We want to find the pressure at which the mean nearest-neighbour distance of AlGaBN3 (P3m1) reaches 1.718 Å, within 0.001 Å. We answer this with calculations using PBEsol in the unnamed code. Only the following settings are possible for the runs: 0, 2.5, 5, 7.5 and 10 GPa.

We begin with a run at 5 GPa. It gives 1.722 Å. It is known that pressure usually brings the atoms closer together. The current value is too high, so the next setting was 10 GPa. This run gave 1.712 Å. A straight line through the last two runs reaches the target at about 7.0 GPa. The nearest setting we can use is 7.5 GPa. It gives 1.717 Å. This is within the tolerance of the target, so the search ends.

Here are all the runs, from first to last.

```
pressure (GPa)  mean nearest-neighbour distance (Å)
5                                             1.722
10                                            1.712
7.5                                           1.717
```